## Searching crystals that contain ruthenium for a target mean nearest-neighbour distance

Among 9 crystals that contain ruthenium, you look for a mean nearest-neighbour distance of 2.076 Å, with a tolerance of 0.020 Å. The calculations run one by one in UPET with PET-OMAD-S.

The table gives the mean atomic mass, already known, for every candidate.

```
candidate	structure	mean atomic mass (u)
TiRuMo2N2	Imm2	61.48
GaRu2P	P2_1	75.71
RuSi	rock salt	64.58
CuAg3Ru4	R-3m	98.93
VRuO4	Cmmm	36.00
Ru2SbP	Pmn2_1	88.72
RuAsS	P2_1/c	69.35
NbRu2Mo	P4/mmm	97.75
AlRu4Ge3	Im-3m	81.14
```

For crystals that contain ruthenium, previous calculations show that mean atomic mass and mean nearest-neighbour distance mostly rise together. A higher mean atomic mass thus points to a larger mean nearest-neighbour distance, and we choose accordingly. RuAsS comes first, with a mean nearest-neighbour distance of 2.325 Å. Too high, so you choose RuSi, whose mean atomic mass is lower at 64.58 u. The calculation gives 2.409 Å. Contrary to the rule, RuSi moves away from the target. So the mean atomic mass is only part of the picture, and the search goes on. To bring the value down, you take VRuO4, with a lower mean atomic mass (36.00 u), and obtain 1.897 Å. Too low, so you choose TiRuMo2N2, whose mean atomic mass is higher at 61.48 u. The calculation gives 2.067 Å. The value is close enough to 2.076 Å, so this crystal is the answer.